The aim is to find, among 10 crystals of space group P-3m1, a crystal with an elastic constant C12 of 137.8 GPa, to within 7.0 GPa. Each candidate is calculated in turn with PET-OMat-S in UPET. Earlier calculations supply the following mean nearest-neighbour distances for the candidates.

| candidate | mean nearest-neighbour distance (Å) |
|---|---|
| HfTa2C3 | 2.255 |
| In4Cu7Pd | 2.652 |
| YCd2Si2 | 2.728 |
| TiCrWN3 | 2.092 |
| CoNi3Si2 | 2.330 |
| AuRhSn2 | 2.736 |
| TaW3N4 | 2.187 |
| Fe2Co3Pt | 2.453 |
| NaIrS2 | 2.539 |
| Zr2VN3 | 2.208 |

Guide for the choice: in earlier results for crystals of space group P-3m1, crystals with a larger mean nearest-neighbour distance have mostly had a lower elastic constant C12.

I start with In4Cu7Pd, which gives 98.3 GPa. Since the value falls short, I move to a smaller mean nearest-neighbour distance and choose NaIrS2 (2.539 Å). The result is 55.2 GPa. The run for NaIrS2 goes against the tendency. Other factors besides the mean nearest-neighbour distance matter. Since the value falls short, I move to a smaller mean nearest-neighbour distance and choose HfTa2C3 (2.255 Å). The result is 145.2 GPa. From a straight line through the two latest results, the target lies near a mean nearest-neighbour distance of 2.278 Å. CoNi3Si2, with 2.330 Å, is closest and gives 223.3 GPa. The result of CoNi3Si2 moved away from the target, against the rule of thumb, so the mean nearest-neighbour distance is not all that counts. We are above the target and move to Fe2Co3Pt, whose mean nearest-neighbour distance of 2.453 Å is larger. This gives 139.5 GPa. This is the crystal I was looking for, so the search ends here.